# Which of the crystals of space group I-4m2 has the formation energy we want

The task is to find, among 10 crystals of space group I-4m2, a crystal with a formation energy of −0.7174 eV/atom, to within 0.0700 eV/atom, calculating one candidate at a time with PBEsol in VASP. For every candidate the mean atomic mass is already known, and here it is:

| candidate | mean atomic mass (u) |
|---|---|
| AlGa2PN2 | 37.6 |
| Zn2CdO3 | 48.5 |
| Mg4SbBr2N | 49.1 |
| AlIn4As3P2 | 77.3 |
| Si2BiSbO8 | 42.9 |
| Si2GeSnO8 | 31.3 |
| SmFeNiSn2 | 100.5 |
| EuLuV2Se8 | 88.4 |
| NbAl2Ru | 62.0 |
| PtSiGe | 98.6 |

What guides the choice is a trend in earlier results for crystals of space group I-4m2: where the mean atomic mass is higher, the formation energy is mostly higher too.

1. Our first pick is NbAl2Ru. It comes out at −0.3515 eV/atom.
2. The value lies above the target. A crystal with a lower mean atomic mass should help, so Zn2CdO3 (48.5 u) is next, giving −1.3092 eV/atom.
3. A straight line through the last two results puts the target at a mean atomic mass of about 56.8 u. Among the candidates left, Mg4SbBr2N comes nearest with 49.1 u, and it gives −0.7368 eV/atom.

This is the one we wanted, and the search ends after three runs.